### Adjustment of share of Cd replaced by Zn to set the volume per atom of Cd2TeSe (P3m1)

For Cd2TeSe (P3m1), the share of Cd replaced by Zn is adjusted until the calculated volume per atom lies within 0.300 Å³ of 29.058 Å³. All runs use Stillinger-Weber in LAMMPS. Runs can be performed at 0, 33.3, 50, 83.3 and 100 %, and at no other setting.

Run 1: at 83.3 %, result 26.376 Å³. Since the result lies below the target and one run fixes no direction, a further run is made at 50 %. It yields 28.020 Å³. A straight line through the two most recent runs puts the target at roughly 29 %. The next run uses 33.3 %, the closest possible setting, and yields 28.896 Å³. With this result the target of 29.058 Å³ is reached within the tolerance, and the search stops.